**Pressure needed to reach a target volume per atom in PtMo3 (Pm-3n)**

For PtMo3 (Pm-3n), the question is which pressure gives a volume per atom of 15.013 Å³, within 0.050 Å³. Calculations with r2SCAN, run in VASP 6.6.1, are used to answer it. For this question, results exist at 0, 5, 10 and 20 GPa only.

We begin at 0 GPa, where the calculation gives 15.533 Å³. Because pressure lowers the volume per atom, a result that is too high tells us which side to search on. The next run uses 10 GPa and gives 15.029 Å³. This is within the tolerance, so the search ends here.